At which biaxial strain in the (001) plane does the strain normal to the plane of VO2 (P4_2/mnm) reach -1.492 %, within 0.200 %? Calculations with PBEsol in VASP answer this. The choice is limited to -2, -1, +1 and +2 %, since runs are possible only there.

Starting at +1 %, the value is -0.712 %. So far the result is too high, and a crystal that is stretched in a plane usually gets thinner across it. The search therefore continues with +2 %, giving -1.422 %. The result is within the tolerance, and no further run is needed.